At which biaxial strain in the (001) plane does the volume per atom of MgSb2O6 (P4_2/mnm) reach 12.530 Å³, give or take 0.060 Å³? Calculations with PBE in CP2K 2026.2 can answer that. Only -1.5, 0, +1.5 and +3 % are available as settings for the runs.

We start at 0 % and get 12.161 Å³. Physics gives a clear hint here, since stretching a crystal usually gives it more volume. As the value so far is too low, the next step is +1.5 %, which yields 12.431 Å³.

The result moved toward the target without reaching it. A run further on, at +3 %, gives 12.710 Å³. Neither +1.5 % nor +3 % works. These neighbouring settings give results on either side of the target of 12.530 Å³, but both fall outside the tolerance. The best we can do is +1.5 %, which gives 12.431 Å³, while a straight line between the two results crosses the target at about +2.0 %.